A crystal with the wanted maximum zone-centre phonon frequency without LO shift among crystals of space group P4/mmm

We search 11 crystals of space group P4/mmm for one with a maximum zone-centre phonon frequency without LO shift of 334.49 cm⁻¹, give or take 20.00 cm⁻¹, running MACE-MPA-0 in MACE 0.3.16 for one candidate at a time. The mean nearest-neighbour distances of the candidates come from earlier calculations and are listed below.

| candidate | mean nearest-neighbour distance (Å) |
|---|---|
| LiInPt2 | 2.798 |
| NaRu2BiO6 | 2.121 |
| La2GaRuO6 | 2.114 |
| KVO2 | 2.265 |
| TiNbPb2O6 | 2.161 |
| Al2CuRu | 2.578 |
| ZrAl2PbO6 | 2.006 |
| Li2SnPb | 3.050 |
| In3Ni9C | 2.348 |
| ScTi2AlO6 | 2.010 |
| Na2ScTa2O8 | 2.196 |

Among crystals of space group P4/mmm, a larger mean nearest-neighbour distance mostly goes with a lower maximum zone-centre phonon frequency without LO shift, according to earlier results. The search uses this to pick candidates. Starting candidate TiNbPb2O6. Result: 455.02 cm⁻¹. That is too high, so we move to a crystal with a larger mean nearest-neighbour distance: KVO2, at 2.265 Å. It gives 655.43 cm⁻¹. KVO2 breaks the expected trend and moves the value away from the target. We note that the mean nearest-neighbour distance is not everything and continue. Since the value is too high, we try LiInPt2, which has a larger mean nearest-neighbour distance (2.798 Å). Result: 337.98 cm⁻¹. This crystal is the one the search looks for, so it stops here.